**Which of the crystals of four elements has the required band gap**

Our task is to find, among 11 crystals of four elements, a crystal whose band gap equals 1.0 eV within 0.1 eV. Calculations with PBE in VASP are carried out for one candidate at a time. For each candidate, the formation energy has already been calculated. The table gives these values.

```
candidate           formation energy (eV/atom)
CoIrRuSi6 (I4mm)                         -0.40
Ir2RuWO8 (Cmmm)                          -1.18
SrCaBr3Cl (R3m)                          -2.20
SrHf2PbO6 (P4/mmm)                       -2.97
Al2Ga6As7P (Cm)                          -0.39
Al5GaSb2As4 (Pmm2)                       -0.35
ZrHfRu3N5 (Imm2)                         -0.39
YCr2BiO6 (R3)                            -2.04
LiGaSn2O6 (R3)                           -1.71
AlFeAsN (P3m1)                            0.10
CaLa4HgSe8 (I-4)                         -1.72
```

The choice is guided by a tendency seen in earlier results for crystals of four elements: a higher formation energy mostly goes with a smaller band gap. The first candidate is Al2Ga6As7P. Its band gap comes out as 0.6 eV. Too low a value calls for a lower formation energy. The next candidate is Ir2RuWO8, at -1.18 eV/atom, and it yields 0.0 eV. The result for Ir2RuWO8 has moved away from the target, contrary to the rule of thumb. Evidently the formation energy is not all that determines the outcome. The search continues. As the result is too low, we proceed to CaLa4HgSe8, whose formation energy of -1.72 eV/atom is lower. The calculation gives 0.4 eV. Joining the last two results by a straight line, we expect the target at a formation energy of roughly -2.53 eV/atom. Among the candidates left, SrCaBr3Cl (-2.20 eV/atom) is nearest, and its result is 4.3 eV. The value lies above the target, which points to a crystal with a higher formation energy. For YCr2BiO6, with -2.04 eV/atom, the result is 0.9 eV. This crystal is therefore the one sought, and the search ends here.